Which of the crystals of space group C2/m has the wanted band gap

Which of 9 crystals of space group C2/m has a band gap of 2.2 eV, within 0.1 eV? The band gap is calculated for one candidate at a time with optB88-vdW in SIESTA. All structures had first been relaxed with r2SCAN. The properties were then calculated with another method. For every candidate, the mean atomic mass is already known. It is listed in the table below.

```
candidate   mean atomic mass (u)
Al3In5P8                    56.4
Ga2S3                       47.1
Y6ScInN8                    50.3
Ga2O3                       37.5
NbGaO4                      37.8
Ga2Se3                      75.3
VGaO4                       30.8
Sc2Ga2InN5                  41.4
ScGaO3                      32.5
```

For crystals of space group C2/m, earlier results give a useful rule: when the mean atomic mass is higher, the band gap is mostly smaller. The choice below follows this rule. We start with Al3In5P8, which gives 0.0 eV. This is too low, so the next candidate should have a lower mean atomic mass. We take Ga2O3, whose mean atomic mass is 37.5 u. It gives 2.2 eV. The result lies within the tolerance around the target, which makes this crystal the answer to the search.